We have 12 crystals of space group P-3m1. We want one with a volume per atom of 20.8 Å³, give or take 0.5 Å³. Each candidate is calculated separately with PBEsol in the unnamed plane-wave code.

The table below lists the mean atomic mass of every candidate. These values are already known.

| candidate | mean atomic mass (u) |
|---|---|
| Al3Ni2 | 39.7 |
| Cr2C | 38.7 |
| Na2S | 26.0 |
| Ta3N | 139.2 |
| MgO | 20.2 |
| Ti2Al | 40.9 |
| Al3Pd2 | 58.8 |
| Al3Pt2 | 94.2 |
| CaCu2S2 | 46.3 |
| Bi2Te3 | 160.2 |
| PtSb | 158.4 |
| Hf | 178.5 |

The mean atomic mass is a good guide here. For crystals of space group P-3m1, earlier results show that a higher mean atomic mass mostly means a larger volume per atom. We choose candidates with this in mind. The search starts at Al3Ni2. There the volume per atom is 13.5 Å³. The result is below what we want. We turn to Al3Pt2, which has a higher mean atomic mass of 94.2 u. Its calculation gives 15.9 Å³. This result is too low. So we pick a crystal with a higher mean atomic mass. We choose PtSb, whose mean atomic mass is 158.4 u. It gives 20.6 Å³. This crystal fits. The search is over.